Question: at which biaxial strain in the (001) plane does the density of Yb2SO (P4/mmm) reach 9.210 g/cm³, within 0.030 g/cm³? Answered by calculations with PBE in the unnamed plane-wave code. The calculations can be done at -2, -1, 0, +1 and +2 % and at no other settings.

Initial setting -2 %. Result: 9.368 g/cm³.

The value is too high. Stretching a crystal usually lowers its density, so the search moves to -1 %, which gives 9.202 g/cm³. The target was 9.210 g/cm³, and this result is within tolerance. Done.